At which pressure does the band gap of Mg2SiO4 (Pnma) come to 4.89 eV, within 0.01 eV? This question is addressed by PBEsol calculations performed with GPAW. The settings considered here are limited to 0, 1.5, 3, 4.5 and 6 GPa.

The search begins at 0 GPa, where the value is 4.68 eV. Because the first run, performed at the limiting setting, fell short of the target, the search is confined to one side, and 3 GPa is evaluated next, yielding 4.82 eV.

A linear estimate from the two latest runs gives approximately 4.5 GPa. Running at the nearest available setting, 4.5 GPa, yields 4.89 eV. The target is reproduced within the tolerance, and the search terminates at this point.